Searching crystals that contain potassium for a wanted elastic constant C44

This search goes through 13 crystals that contain potassium to find an elastic constant C44 of 29.43 GPa, within 2.00 GPa. We calculate the elastic constant C44 with LDA in GPAW for one crystal at a time. The table below lists the volume per atom of every candidate, taken from earlier calculations.

\begin{tabular}{lrr}
\hline
candidate & structure & volume per atom (Å³) \\
\hline
KYS2 & R-3m & 24.02 \\
KScO2 & R-3m & 12.88 \\
K2Se & antifluorite & 34.24 \\
KAuCl4 & I4/mcm & 25.81 \\
KSnBi & P6\_3mc & 35.69 \\
K2TeCl6 & Fm-3m & 25.74 \\
KLaO2 & R-3m & 17.54 \\
CsKHI & P4mm & 38.81 \\
KYO2 & R-3m & 15.06 \\
KSnP & P6\_3mc & 27.54 \\
K2O & antifluorite & 19.69 \\
KNbO2 & P6\_3/mmc & 11.94 \\
K2Te & antifluorite & 41.43 \\
\hline
\end{tabular}

The choice follows a trend from earlier results for crystals that contain potassium: those with a larger volume per atom mostly have a lower elastic constant C44.

We begin with K2O and obtain 11.36 GPa. Since the value is too low, we choose KNbO2, with a smaller volume per atom of 11.94 Å³. The calculation gives 84.65 GPa. From a straight line through the last two results, the target corresponds to a volume per atom of about 17.78 Å³. Of the crystals left, KLaO2 (17.54 Å³) fits best and returns 28.83 GPa. That matches the target of 29.43 GPa, and the search stops after three runs.